Finding the pressure that gives La2O3 (P-3m1) a chosen volume per atom

The aim is a volume per atom of 16.41 Å³ for La2O3 (P-3m1), within 0.05 Å³, and the setting to vary is the pressure. Each run is an r2SCAN calculation in VASP. Keep in mind that the only settings I am able to compute are 0, 2, 4, 6 and 8 GPa.

Starting at 8 GPa, I find 15.39 Å³. The current result is too low. I use the fact that pressure lowers the volume per atom, so 6 GPa is the natural next step. It gives 15.62 Å³. If the value changed linearly, the target would be reached at about −0.9 GPa. The closest available setting is 0 GPa. It gives 16.38 Å³. That is within the tolerance, so I stop here.